From 11 films with (110) faces, a crystal is to be identified whose electron affinity is 2.63 eV, within 0.10 eV. The electron affinity is obtained one candidate at a time from rSCAN calculations in VASP 6.6.1. Prior to the calculations, each crystal structure had been relaxed with r2SCAN.

The band gap of each candidate is known from earlier calculations and is listed below.

| candidate | crystal structure | film | band gap (eV) |
|---|---|---|---|
| KCl(110) | rock salt | 8.8 Å | 5.083 |
| ZrSnS4(110) | Imma | 7.7 Å | 1.147 |
| MgSnAs2(110) | I-42d | 10.8 Å | 1.052 |
| Mg2Ge(110) | antifluorite | 13.5 Å | 0.622 |
| TiO2(110) | P4_2/mnm | 16.2 Å | 1.997 |
| InSb(110) | zinc blende | 13.8 Å | 0.754 |
| LaSO(110) | Cmce | 13.4 Å | 2.066 |
| ZnCu2GeSe2S2(110) | Pmn2_1 | 10.0 Å | 1.262 |
| MgSe(110) | zinc blende | 8.4 Å | 3.345 |
| BeSe(110) | zinc blende | 3.7 Å | 4.001 |
| SiGeO4(110) | C222_1 | 14.9 Å | 4.896 |

The choice is guided by earlier results for films with (110) faces: where the band gap is larger, the electron affinity mostly takes a smaller value. The first crystal calculated is TiO2(110), with a result of 5.68 eV. The result lies above the target. The next choice is therefore KCl(110), whose band gap of 5.083 eV is larger. Its result is 1.06 eV. The last two results, joined by a straight line, point to a band gap of about 4.034 eV. The nearest candidate left is BeSe(110) (4.001 eV), which gives 2.68 eV. As this agrees with the target value of 2.63 eV within the tolerance, this crystal is the one sought.